For WS2 (R3m), I determine with PBE+D3(BJ) calculations in the unnamed plane-wave code the biaxial strain in the (0001) plane at which the minimum direct gap comes to 1.985 eV within 0.020 eV. Only the settings -2.25, -1.5, -0.75 and 0 % could be computed, so the answer has to be chosen from among them.

My first run, at 0 %, gives 1.924 eV. I began at an extreme of the setting range and obtained a value below the target. That left settings on one side only, and I continued with -0.75 %, which yielded 2.035 eV. The search ended without a match. Between the adjacent settings -0.75 % and 0 %, the result passes through 1.985 eV, but neither run falls within the tolerance. Of the two, -0.75 % comes closest with 2.035 eV. Interpolating linearly, I estimate that the target corresponds to about -0.41 %.